Target: minimum direct gap of ZrTiPb2O6 (Pmm2) at 2.48 eV ± 0.01 eV. Variable: shear strain between [001] and [100]. Method PBE, program CP2K. Runs are available only at 0, +1.5, +3 and +4.5 %.

First run at 0 % gives 2.29 eV. Result of the first run is below the target. That run already sat at the limit of the range, so the search can only move one way. +1.5 % gives 2.36 eV. From a linear fit to the last two runs, target near +4.1 %. Closest setting +4.5 % gives 2.48 eV. That meets the tolerance. No further runs needed.